The question considered here is at which pressure the volume per atom of SiGeP2 (P3m1) reaches 22.4 Å³, to within 0.1 Å³. It is answered by calculations with rVV10 in the unnamed plane-wave code. It should be understood that results can be obtained solely at 0, 0.5, 1 and 2 GPa.

At 0 GPa, the starting point, the result is 23.7 Å³. The value obtained so far is too high. Since pressure lowers the volume per atom, the next run is made at 0.5 GPa, which gives 23.3 Å³.

A straight line through the last two runs reaches the target at about 1.63 GPa. The nearest available setting is 2 GPa, which gives 22.4 Å³. It agrees with the target of 22.4 Å³ within the tolerance, which concludes the search.